**Matching a required electron affinity within a set of films that contain arsenic**

Among 13 films that contain arsenic, a crystal with an electron affinity of 3.64 eV (tolerance 0.03 eV) was sought. Each candidate was calculated in turn with PBE+D3 in CP2K. All calculations used structures previously relaxed at the PBEsol level.

From earlier calculations, the band gap was available for every candidate:

| candidate | crystal structure | film | band gap (eV) |
|---|---|---|---|
| GaIn4As3P2(11-20) | R3m | 8.4 Å | 1.10 |
| InAs(110) | zinc blende | 6.5 Å | 0.39 |
| Al5As2P3(100) | Imm2 | 3.9 Å | 2.20 |
| Al2AsP(11-20) | R3m | 17.7 Å | 1.00 |
| AlInAsP(11-20) | P3m1 | 4.1 Å | 1.93 |
| CdAs(010) | Pbca | 7.8 Å | 0.71 |
| Si2As2O(010) | Cmc2_1 | 12.6 Å | 0.54 |
| GaIn4As2P3(11-20) | R3m | 4.2 Å | 1.69 |
| Si6As2N4O3(010) | – | 8 Å, As at the surface | 0.78 |
| Ga3In2As5(100) | C2 | 18.5 Å | 0.88 |
| GaAs(11-20) | wurtzite | 12.0 Å | 1.16 |
| AlGa2As3(11-20) | P3m1 | 10.1 Å | 0.75 |
| GaIn2As3(100) | Imm2 | 8.4 Å | 0.98 |

The candidates were ordered using a trend found in earlier results for films that contain arsenic: those with a larger band gap mostly had a smaller electron affinity.

The first candidate was GaIn2As3(100), with an electron affinity of 3.90 eV. Since the value exceeded the target, GaAs(11-20) was chosen for its larger band gap of 1.16 eV. The result was 3.70 eV. The value was above the target. GaIn4As2P3(11-20) followed, with a larger band gap of 1.69 eV, and yielded 3.62 eV. The requirement was met, and no further crystals were examined.